The task is to find, among 14 crystals that contain sulfur, a crystal whose minimum direct gap is 1.381 eV, with a tolerance of 0.100 eV. Each candidate is calculated in turn using PBE in GPAW. Before these calculations, the structures were relaxed with PBEsol. For each candidate we already know the mean atomic mass, as listed below.

| candidate | mean atomic mass (u) |
|---|---|
| Ge2SeSO6 (Pm) | 35.2 |
| MgZn2S3 (Pmn2_1) | 41.9 |
| RbHSO4 (P2_1/c) | 26.1 |
| SnS (wurtzite) | 75.4 |
| SiS2 (I-42d) | 30.7 |
| Zn3HgTe3S (Pmm2) | 101.4 |
| Ba2SeS (P4/mmm) | 96.4 |
| CaMgS2 (R-3m) | 32.1 |
| MgZn5S6 (P3m1) | 45.3 |
| KGaTeS (R3m) | 67.1 |
| Y2TlCuS4 (Cmcm) | 71.7 |
| Mg4TeSeS2 (P3m1) | 46.0 |
| GeSn2Te2S (P3m1) | 99.6 |
| Cd3SeS2 (P3m1) | 80.1 |

Earlier results for crystals that contain sulfur show that those with a higher mean atomic mass mostly have a smaller minimum direct gap. This guides the choice of the next candidate. The search begins with Y2TlCuS4, for which the calculation gives 1.155 eV. The result is below the target. We therefore move to a lower mean atomic mass and take Mg4TeSeS2 (46.0 u), which gives 1.327 eV. The result fits the target, so this is the crystal in question. In all, two runs were made.